A search among crystals of space group P3m1 that contain bismuth for a given elastic constant C33

Among 13 crystals of space group P3m1 that contain bismuth, we look for an elastic constant C33 of 115.44 GPa, within 5.00 GPa, and run MACE-MPA-0 in MACE 0.3.16 on one candidate at a time. The table below lists the volume per atom of every candidate from earlier calculations.

| candidate | volume per atom (Å³) |
|---|---|
| TiMnBiAs | 20.08 |
| CuPdSnBi | 21.28 |
| InCuSnBi | 26.38 |
| SrMgCuBi2 | 30.09 |
| Al8Bi3Sb3P2 | 28.61 |
| NiAuSnBi | 21.80 |
| YGaBi2 | 38.31 |
| CuAgSnBi | 23.13 |
| LuBiO3 | 14.14 |
| MgGeBiN | 22.60 |
| FeMoBiP | 16.74 |
| CuAg2Bi | 20.83 |
| AlInBiP | 28.32 |

Earlier work on crystals of space group P3m1 that contain bismuth shows the elastic constant C33 mostly falling as the volume per atom rises, so candidates with a larger volume per atom are expected to have a lower elastic constant C33. We begin with MgGeBiN, which gives 49.31 GPa. The result falls short of the target. We therefore pick LuBiO3, whose volume per atom is smaller at 14.14 Å³, and obtain 180.51 GPa. A linear estimate from the last two results suggests a volume per atom of about 18.34 Å³. Among those left, FeMoBiP is closest with 16.74 Å³. Its result is 168.77 GPa. Too high. The next candidate, CuPdSnBi, has a larger volume per atom (21.28 Å³) and yields 117.09 GPa. CuPdSnBi yields 117.09 GPa and so meets the target. The search takes four runs.